Among 10 crystals that contain aluminium, we looked for one with a formation energy of -1.23 eV/atom, allowing 0.07 eV/atom, and evaluated the candidates one by one with PBEsol in SIESTA. The candidates and their known mean atomic mass are as follows.

```
candidate            structure  mean atomic mass (u)
NbAlCN                  P4/mmm                 36.48
GaAl3N4                  Pm-3m                 25.84
Al3B2As5                   R3m                 47.72
Al3Ga3As5N                  Pm                 56.56
AlGaTlP3                  Imm2                 65.67
HfAlC2                  P4/mmm                 57.37
ScAlN2                    R-3m                 24.99
AlInGe                P6_3/mmc                 71.48
LaAlO3        cubic perovskite                 42.78
AlGaIn3As2P3                Cm                 68.39
```

Earlier results for crystals that contain aluminium show that those with a higher mean atomic mass mostly have a higher formation energy, which guides the choice among these candidates.

A first calculation for NbAlCN yields a formation energy of -0.78 eV/atom.

Since the result is too high, we chose GaAl3N4, whose mean atomic mass is lower at 25.84 u, and obtained -1.23 eV/atom.

The target, -1.23 eV/atom, is thus matched within the tolerance, and the search ends with this crystal after two runs.